### A crystal among crystals that contain oxygen with the target minimum direct gap

To find which of 11 crystals that contain oxygen has a minimum direct gap within 0.1 eV of 3.2 eV, I calculated the candidates in turn with LDA, using CP2K. The table below lists the formation energy of each candidate, which I took from earlier calculations.

\begin{tabular}{lrr}
\hline
candidate & structure & formation energy (eV/atom) \\
\hline
Al2O3 & R-3 & -3.31 \\
Al2O3 & Cmcm & -3.13 \\
Y2GaInO6 & P-6m2 & -2.94 \\
Zn2Sn3O8 & C2/m & -1.70 \\
AlInCu2O4 & P-3m1 & -1.70 \\
Y2SnPbO6 & R-3 & -2.65 \\
MgO & wurtzite & -2.72 \\
Cs2CdSe2O6 & R-3m & -1.40 \\
MgZnO2 & Pmmn & -2.20 \\
ZrGeO4 & I-4m2 & -2.74 \\
ZrO2 & Pnma & -3.54 \\
\hline
\end{tabular}

Earlier results for crystals that contain oxygen show that those with a higher formation energy mostly have a smaller minimum direct gap, so I used that to guide my choice. The first crystal I calculated was MgZnO2, which gave 2.2 eV. That was too low. I tried MgO next, with a formation energy of -2.72 eV/atom, which is lower, and found 3.2 eV. MgO meets the target with 3.2 eV. It took two runs.